The aim of this part is to find the strain along the line at right angles to a shortest lattice vector under uniaxial stress at which the mean nearest-neighbour distance of TaMoSe4 (single layer) reaches 2.565 Å, to within 0.001 Å, using PBEsol calculations in CP2K 2026.2. Only the settings -2, -1, 0, +1 and +2 % were available for the runs.

A first run was made at 0 % and gave 2.560 Å.

Physics gives a clear hint here: stretching a crystal usually moves its atoms apart. With the value too low, the next setting to try was +2 %, and it produced 2.565 Å.

Since this result lies within the tolerance, the search was complete after two runs.